We search 14 crystals that contain selenium for one with a minimum direct gap of 0.806 eV to within 0.080 eV, running AM05 calculations in Quantum ESPRESSO one candidate at a time. We took structures that had already been relaxed with PBE.

Below, each candidate is listed with its mean atomic mass, which we already know.

| candidate | structure | mean atomic mass (u) |
|---|---|---|
| Pb7Se5S2 | Immm | 136.4 |
| Mg2SeS | P-4m2 | 39.9 |
| Cd2SeS | P-4m2 | 84.0 |
| SiSe2 | I-42d | 62.0 |
| Zn5Te3Se2 | I-4m2 | 86.8 |
| Pb4TeSe2S | Pm | 143.3 |
| GaTlTeSe | Fmmm | 120.2 |
| PbSe | rock salt | 143.1 |
| Pb4TeSe2S | R3m | 143.3 |
| Zn4TeSe2S | Pm | 72.4 |
| WSe3 | P4/ncc | 105.2 |
| Zn2SeS | P-4m2 | 60.4 |
| Pb2TeSe | P4/mmm | 155.2 |
| Zn4CdSe5 | I-4m2 | 76.9 |

Earlier results give us a hint for crystals that contain selenium. Those whose mean atomic mass is higher mostly have a minimum direct gap that is smaller, so we pick candidates with that in mind.

For Pb7Se5S2, the first candidate, we obtain 0.409 eV.

Since the result is below the target, we pick a crystal with a lower mean atomic mass, namely GaTlTeSe (120.2 u). It gives 0.430 eV.

Too low. We move to WSe3, whose mean atomic mass is lower at 105.2 u, and get 0.624 eV.

From a straight line through the last two points, the target should sit at a mean atomic mass of about 91.1 u. Zn5Te3Se2, at 86.8 u, is the closest one left and gives 0.855 eV.

With this result within the tolerance, we have found our crystal after four runs in total.